The aim is a maximum atomic spin moment of 3.463 μB for MnPtTe2 (Imm2), within 0.007 μB, and the setting to vary is the biaxial strain in the (001) plane. Each run is a PBEsol calculation in VASP. Runs are possible at 0, +1.2, +2.4 and +3.6 %, and at no other settings.

My first calculation is at 0 %. It gives 3.370 μB. My first run used a setting at one end of the range, and the value came out too low. That leaves settings on one side only, so I try +1.2 % next, which gives 3.420 μB. A straight line through the last two runs reaches the target at about +2.2 %. The nearest setting available is +2.4 %, which gives 3.467 μB. The result lies within the tolerance of the target, so I am done after three runs.